**Finding the biaxial strain in the (001) plane at which TaNbIr2 (P4/mmm) reaches a target in-plane stress**

This search varies the biaxial strain in the (001) plane for TaNbIr2 (P4/mmm) until its in-plane stress comes within 0.7 GPa of 3.9 GPa. Each run uses PBEsol in VASP. Runs are possible only at -1.6, -0.8, +0.8 and +1.6 %.

The first run, at -1.6 %, gives -6.9 GPa. The current result is too low. It is known that more stretching needs more tensile stress. This points to +0.8 %, which gives 3.7 GPa. This meets the target of 3.9 GPa within the tolerance, and the search stops.